Crystals that contain bismuth with a given formation energy

The search seeks, among 16 crystals that contain bismuth, one with a formation energy of -0.55 eV/atom to within 0.09 eV/atom, calculating each candidate in turn with r2SCAN in the unnamed code. From earlier calculations, the candidates have the following volumes per atom.

| candidate | volume per atom (Å³) |
|---|---|
| TlBi (zinc blende) | 41.1 |
| Al2GaBiSb4 (P-4m2) | 32.5 |
| Y2BiO2 (I4/mmm) | 20.2 |
| Gd4BiSbN4 (P4/mmm) | 21.7 |
| Cu3Sn2Bi3 (P4mm) | 22.7 |
| Rb3Ag3Bi2 (P-6m2) | 35.9 |
| Li8Ag4Bi3Sb (P-43m) | 19.2 |
| KBiO2 (R-3m) | 17.4 |
| Eu2MnCrBi4 (Imm2) | 28.5 |
| Ca4BiPO (I4mm) | 24.4 |
| In5Bi2AsP2 (Cm) | 30.9 |
| LaFe2BiO6 (R3) | 12.4 |
| BiSb7 (R3m) | 32.5 |
| SrBiAsO6 (P312) | 14.2 |
| LaNiBi (half-Heusler) | 25.1 |
| Rb2Bi3 (Fmmm) | 44.4 |

Candidates are selected according to a trend among crystals that contain bismuth: earlier results show that a larger volume per atom mostly goes with a higher formation energy.

1. KBiO2 is taken first and gives -1.37 eV/atom.
2. To raise the result, LaNiBi, with a larger volume per atom of 25.1 Å³, is calculated next: -0.76 eV/atom.
3. A straight line through the last two results puts the target at a volume per atom of about 27.8 Å³. Of those left, Eu2MnCrBi4 comes nearest (28.5 Å³) and gives -0.55 eV/atom.

It is thus the crystal sought, found after three runs.